# Reaching a target mean nearest-neighbour distance in BaSnSO2 (P4/mmm) by varying the pressure

Goal: a mean nearest-neighbour distance of 2.3733 Å for BaSnSO2 (P4/mmm), within 0.0040 Å, by choosing the pressure. Method: PBE, run in VASP. Runs are available only at 0, 2.5, 5 and 10 GPa.

The search starts at 0 GPa, which gives 2.4000 Å.

At this point the value is too high. A known fact helps here: pressure usually brings the atoms closer together. It points the search toward 2.5 GPa. The value for 2.5 GPa is 2.3796 Å.

The last step went the right way but not far enough. So the next run is at 5 GPa, further on. It gives 2.3616 Å.

2.5 GPa and 5 GPa are neighbouring settings. The target of 2.3733 Å lies between their results. Neither result is within the tolerance. The closest run is 2.5 GPa, at 2.3796 Å. A straight line between the two results reaches the target at about 3.4 GPa.

Below, each run appears once, in the order in which it was made.

```
pressure (GPa)  mean nearest-neighbour distance (Å)
0                                            2.4000
2.5                                          2.3796
5                                            2.3616
```